**Selecting crystals that contain praseodymium by their density of states near the Fermi level: a worked example**

This search goes through 10 crystals that contain praseodymium to find one with a density of states near the Fermi level of 2.71 states/eV per atom, within 0.08 states/eV per atom. Candidates are calculated one by one with PBEsol, using VASP 6.6.1.

Earlier calculations give the volume per atom of each candidate, as listed below.

| candidate | volume per atom (Å³) |
|---|---|
| PrAs (rock salt) | 25.90 |
| Pr2CuS4 (I4/mmm) | 20.14 |
| Pr2SnPb2 (P4/mbm) | 29.77 |
| PrCdAu2 (Heusler) | 21.28 |
| PrPt3 (Cu3Au type) | 17.26 |
| PrZnPO (R-3m) | 16.88 |
| PrFeNi4 (P-6m2) | 13.22 |
| Pr2SO2 (P-3m1) | 17.45 |
| PrB6 (Pm-3m) | 9.85 |
| CePrH4 (R-3m) | 13.07 |

Among crystals that contain praseodymium, a larger volume per atom mostly goes with a higher density of states near the Fermi level, as earlier results show. We use this to choose among the candidates.

Candidate 1 is Pr2SO2, with a calculated density of states near the Fermi level of 2.51 states/eV per atom. This is too low, so the next candidate should have a larger volume per atom. We take PrCdAu2, whose volume per atom is 21.28 Å³. It gives 2.68 states/eV per atom. This crystal meets the target of 2.71 states/eV per atom within the tolerance. The search ends here, after two runs.